The aim was to find the biaxial strain in the (001) plane at which the density of YNi2B2C (I4/mmm) reached 6.43 g/cm³, within 0.01 g/cm³. This was determined by calculations with PBEsol in the unnamed plane-wave code. No settings other than -3, -2, -1 and 0 % could be used for the runs.

The search began at 0 %, where the result was 6.29 g/cm³.
The current value was too low, and because stretching a crystal usually lowers its density, the search turned to the side this implied. At -2 % the result was 6.43 g/cm³.
The run at -2 % gave 6.43 g/cm³, which met the target of 6.43 g/cm³, so the search concluded after two runs.